Here we search for the biaxial strain in the (0001) plane that brings the volume per atom of SiGe4Sn3 (R3) to 23.50 Å³ within 0.04 Å³, using GFN1-xTB in tblite. Only -1, 0, +1 and +2 % can be chosen as settings for a run.

Our first calculation is at 0 %. It gives 23.79 Å³.

At this point the value is too high. Recall that stretching a crystal usually gives it more volume. Following this, we move to -1 %, which gives 23.49 Å³. This matches the target of 23.50 Å³ within the tolerance, so the search stops after two runs.